Calculations with PBEsol in VASP serve to find the pressure that brings the density of W3MoO12 (I4mm) to 6.313 g/cm³, to within 0.020 g/cm³. Calculations are available only at 0, 3, 6, 9 and 12 GPa, so the answer must be chosen from these settings.

The first run, at 0 GPa, gives 6.252 g/cm³. It is known that pressure raises the density. The present value is too low, so the search moves to 6 GPa and obtains 6.457 g/cm³.

A linear estimate places the target at about 1.8 GPa. At 3 GPa, the nearest available setting, the result is 6.361 g/cm³. The target of 6.313 g/cm³ falls between the results for the neighbouring settings 0 GPa and 3 GPa, yet both miss it by more than the tolerance. The nearest result is 6.361 g/cm³ for 3 GPa. Linear interpolation places the target at about 1.7 GPa.

The table that follows gives each run in turn, from first to last.

```
pressure (GPa)  density (g/cm³)
0                         6.252
6                         6.457
3                         6.361
```